### The band gap across crystals of space group P3m1: a search for a set value

This search looks for a crystal with a band gap of 2.339 eV, within 0.100 eV, among 13 crystals of space group P3m1. Each candidate is calculated separately with PBEsol as implemented in FLEUR MaX-R8.1. The calculations used structures previously relaxed with PBE. The following table lists the mean atomic mass, already known, for each candidate.

<table>
<tr><th>candidate</th><th>mean atomic mass (u)</th></tr>
<tr><td>PdPtSbI</td><td>138</td></tr>
<tr><td>ZnBeS2</td><td>35</td></tr>
<tr><td>NaAu2Br2Cl</td><td>102</td></tr>
<tr><td>ZnPb2Te2S</td><td>128</td></tr>
<tr><td>Al3CoNiRu</td><td>50</td></tr>
<tr><td>Ba2SrTi3O9</td><td>43</td></tr>
<tr><td>Cd4SeS3</td><td>78</td></tr>
<tr><td>ZrHfNbN3</td><td>67</td></tr>
<tr><td>MgBe3O4</td><td>14</td></tr>
<tr><td>AlBSb2</td><td>70</td></tr>
<tr><td>TiSi3C4</td><td>23</td></tr>
<tr><td>SiGe</td><td>50</td></tr>
<tr><td>Zr3CoNi2Si3</td><td>59</td></tr>
</table>

For crystals of space group P3m1, earlier results indicate that the band gap is mostly smaller where the mean atomic mass is higher. This trend is used to select the next candidate.

The search begins with MgBe3O4, which gives 4.572 eV. Since the value exceeds the target, the search moves to a higher mean atomic mass and takes AlBSb2 (70 u). Its result is 0.000 eV. Joining the two latest results by a straight line gives a mean atomic mass of roughly 41 u for the target. Among those left, Ba2SrTi3O9, with 43 u, lies nearest. Its result is 2.357 eV. The result agrees with the target of 2.339 eV within the tolerance, and this crystal is therefore the one that was sought.